Which of 14 crystals of space group P6_3mc that contain oxygen reaches a minimum direct gap of 2.01 eV, within 0.20 eV? Each candidate is calculated in turn with r2SCAN in the unnamed plane-wave code.

The formation energy of each candidate, known from earlier calculations, is listed below.

<table>
<tr><th>candidate</th><th>formation energy (eV/atom)</th></tr>
<tr><td>SrPbO3</td><td>-1.647</td></tr>
<tr><td>YScCO</td><td>-2.059</td></tr>
<tr><td>YInCO</td><td>-1.350</td></tr>
<tr><td>HfSiO4</td><td>-3.230</td></tr>
<tr><td>La4CdS6O</td><td>-2.435</td></tr>
<tr><td>YAlCO</td><td>-1.882</td></tr>
<tr><td>GeSnO4</td><td>-1.475</td></tr>
<tr><td>CaHgSO</td><td>-1.578</td></tr>
<tr><td>Zn2CdO3</td><td>-1.437</td></tr>
<tr><td>YGaCO</td><td>-1.549</td></tr>
<tr><td>SrSnO3</td><td>-2.200</td></tr>
<tr><td>CaGaAsO</td><td>-1.804</td></tr>
<tr><td>HfGeO4</td><td>-2.589</td></tr>
<tr><td>CaAlAsO</td><td>-2.078</td></tr>
</table>

In crystals of space group P6_3mc that contain oxygen, as earlier results show, the minimum direct gap mostly falls as the formation energy rises, being smaller where the formation energy is higher, and the choice follows this.

The first candidate is YAlCO, with a minimum direct gap of 2.50 eV.

Too high. Moving to a higher formation energy, the next candidate is CaGaAsO (-1.804 eV/atom), which gives 2.20 eV.

The result for CaGaAsO, 2.20 eV, lies within the tolerance, and the search ends after two runs.